# Screening single layers by ionisation energy

The search covers 13 single layers. The goal is an ionisation energy within 0.100 eV of 6.442 eV, computed with HSE06@PBE in GPAW for one candidate after another. The calculations start from structures that had already been relaxed with r2SCAN.

Each candidate's band gap is already available from earlier calculations, as shown here.

```
candidate	band gap (eV)
YTe2I2	1.67
CdCl2	5.29
Cd3SiPb2Cl18	2.71
Al6TeSe5	2.68
SnO2	4.39
PbAsSe	1.32
NbS2Br2	2.56
LaTe2I2	1.76
Sb2AsPS8	1.74
SnSe2	1.44
GeAsSe	2.69
BiOF	5.18
SnAsSe	2.43
```

Earlier calculations on single layers show band gaps and ionisation energies rising mostly together: a larger band gap tends to come with a higher ionisation energy. The search relies on this.

We begin with CdCl2. Its ionisation energy comes out as 8.952 eV.

The result lies above the target. A crystal with a smaller band gap comes next, Cd3SiPb2Cl18 (2.71 eV), and gives 8.676 eV.

Since the value exceeds the target, we pick PbAsSe, with a smaller band gap of 1.32 eV. Its result is 6.109 eV.

Drawing a straight line through the last two points gives a band gap of about 1.50 eV for the target. SnSe2, with 1.44 eV, is the nearest remaining candidate and gives 6.497 eV.

This crystal is the match, and the search concludes.